Biaxial strain in the (010) plane as a means of setting the in-plane stress of ScAlIn2O6 (Cm)

This study identifies, by calculation, the biaxial strain in the (010) plane required for the in-plane stress of ScAlIn2O6 (Cm) to equal -7.4 GPa within 0.7 GPa. All runs use LDA as implemented in the unnamed plane-wave code. No settings other than -2, -1, +1 and +2 % were included in the calculations.

The search begins at +2 %, where the value is 6.6 GPa. The present value is too high. Because more stretching needs more tensile stress, the appropriate next setting is -1 %, and this yields -3.5 GPa. The last two runs, joined by a straight line, indicate a setting of about -2.2 %. The nearest available choice is -2 %, returning -7.0 GPa. Agreement with -7.4 GPa is thus achieved within the tolerance, concluding the search after three runs.